**The transverse speed of sound of crystals that contain tungsten: a targeted search**

The question addressed here is which of 9 crystals that contain tungsten reaches a transverse speed of sound of 2.874 km/s, allowing a deviation of 0.080 km/s. Candidates were calculated singly with PET-OMat-S in UPET. Values of the volume per atom from earlier calculations are available for all candidates and are shown in the table.

```
candidate,volume per atom (Å³)
WSiGe (Cmcm),14.5
W6Si2Ge (P-62m),15.1
FeWB8 (C2/m),8.0
TiTaW5Mo (R3m),16.3
Hf2TaWN2 (P4mm),14.2
Zr2TaWN2 (P4mm),14.7
TiWSnTe6 (Cm),29.1
TiCu4W (F-43m),13.3
NbVW2Si4Ge4 (Pmmm),14.7
```

Within crystals that contain tungsten, the volume per atom and the transverse speed of sound have mostly moved in opposite directions in earlier results, those with a larger volume per atom having a lower transverse speed of sound. The next candidate is chosen accordingly. For TiTaW5Mo, the first candidate, the calculated transverse speed of sound is 2.301 km/s. The next candidate is Hf2TaWN2, selected for its smaller volume per atom of 14.2 Å³, since the previous value was too low. Its result is 2.360 km/s. The value lies below the target. TiCu4W, whose volume per atom is smaller at 13.3 Å³, is therefore calculated next and gives 2.471 km/s. To raise the result, a candidate with a smaller volume per atom is needed. FeWB8, at 8.0 Å³, gives 5.286 km/s. The search ends here without a match. Going by the results so far and the rule that guided the search, the wanted crystal should have a volume per atom between 8.0 Å³ and 13.3 Å³, but none of the untried candidates falls in that range. The closest result was that of TiCu4W, at 2.471 km/s.